The aim of this part was to find the biaxial strain in the (0001) plane at which the density of MgCdGeSnO6 (R3) reached 6.186 g/cm³, within 0.020 g/cm³. To answer this, calculations were run with r2SCAN in VASP. The only settings at which runs could be carried out were -3, -1.5, 0, +1.5 and +3 %.

I started at 0 %, which gave 6.424 g/cm³.

At this point the value was too high. From physics, stretching a crystal usually lowers its density. Following this, +3 % was run next and gave 6.199 g/cm³. This was within the tolerance of the target, so the search ended.